Calculations with PET-OMat-S in UPET are used to identify which of 10 crystals of space group R-3m that contain magnesium has a Debye temperature of 345.9 K, to within 20.0 K. They are done one candidate at a time. Earlier calculations give the mean nearest-neighbour distance for each candidate, as shown below.

| candidate | mean nearest-neighbour distance (Å) |
|---|---|
| MgSnN2 | 2.248 |
| Li2MgMnPd4 | 2.630 |
| Ca3LiMgB3N6 | 1.732 |
| MgCoO2 | 2.123 |
| LaMg2Pd9 | 2.758 |
| Mg3Zn2O5 | 2.134 |
| Mg3ZnSe4 | 2.732 |
| MgSnTe2 | 3.062 |
| Mg2ZnCdO4 | 2.177 |
| Mg3AlSi8 | 2.520 |

For crystals of space group R-3m that contain magnesium, earlier results indicate that a larger mean nearest-neighbour distance mostly goes with a lower Debye temperature, and the choice of candidates is guided by this.

Starting with MgSnN2, the Debye temperature is found to be 612.9 K. Too high. We move to a larger mean nearest-neighbour distance and take LaMg2Pd9, whose mean nearest-neighbour distance is 2.758 Å. The result is 232.7 K. According to a straight line through the last two points, the target lies at a mean nearest-neighbour distance of about 2.606 Å. The remaining candidate closest to this is Li2MgMnPd4 (2.630 Å), giving 295.7 K. The last two results indicate, by a linear estimate, a mean nearest-neighbour distance of roughly 2.528 Å. Among those left, Mg3AlSi8 with 2.520 Å is nearest, and its result is 488.1 K. The rule guiding the search and the values computed so far both point to a mean nearest-neighbour distance from 2.520 Å to 2.630 Å. Every candidate not yet tried lies outside this interval. The search therefore ends after four runs, with Li2MgMnPd4 closest at 295.7 K.